# Picking out one of the crystals that contain oxygen by its band gap

Goal: find, among 10 crystals that contain oxygen, a crystal with a band gap of 5.2 eV, within 0.2 eV. We run HSE06@PBE in GPAW 26.7.0 on one candidate at a time. All structures had already been relaxed with PBE before these calculations.

What we do know up front is the mean atomic mass of every candidate:

```json
[
  {"candidate": "Hf3GeO8", "structure": "Amm2", "mean atomic mass (u)": 61.3},
  {"candidate": "TlAu3O2", "structure": "P-3m1", "mean atomic mass (u)": 137.9},
  {"candidate": "Ba2ZnMoO6", "structure": "Fm-3m", "mean atomic mass (u)": 53.2},
  {"candidate": "NaLaSn2O6", "structure": "P4/mmm", "mean atomic mass (u)": 49.5},
  {"candidate": "WO3", "structure": "ReO3 type", "mean atomic mass (u)": 58.0},
  {"candidate": "LiSbO2", "structure": "R-3m", "mean atomic mass (u)": 40.2},
  {"candidate": "CaGa4O7", "structure": "C2/c", "mean atomic mass (u)": 35.9},
  {"candidate": "Zr2SiGeO8", "structure": "Cmmm", "mean atomic mass (u)": 34.3},
  {"candidate": "BPO4", "structure": "I-4", "mean atomic mass (u)": 17.6},
  {"candidate": "ZnAl3GaCdO8", "structure": "P-1", "mean atomic mass (u)": 32.6}
]
```

Looking at earlier results for crystals that contain oxygen, we see that a higher mean atomic mass usually comes with a smaller band gap. That tells us where to look.

1. The first candidate is LiSbO2, which gives 1.4 eV.
2. Since the result is below the target, we pick BPO4 with its lower mean atomic mass of 17.6 u. That gives 9.3 eV.
3. A linear estimate from the last two runs points to a mean atomic mass of around 29.3 u. So next is ZnAl3GaCdO8, at 32.6 u, and the result is 3.6 eV.

If you put the results so far next to the rule that guided the search, the window for mean atomic mass is 17.6 u to 32.6 u. That's where the crystal we're after should be. The trouble is that none of the remaining candidates lands there. Our nearest result is for ZnAl3GaCdO8: 3.6 eV.